### TaNb4N5 (R-3m): finding the pressure that gives a target volume per atom

At which pressure does the volume per atom of TaNb4N5 (R-3m) come to 10.938 Å³, within 0.010 Å³? We answered this with MACE-MPA-0 calculations in MACE. Only 0, 1.5, 3, 4.5 and 6 GPa are available as settings for the runs.

We started at 0 GPa. This gives 11.041 Å³. It is known that pressure lowers the volume per atom. The result so far was too high, so the next setting was 3 GPa. This gave 10.943 Å³. With 10.943 Å³ at 3 GPa, the target is met after two runs.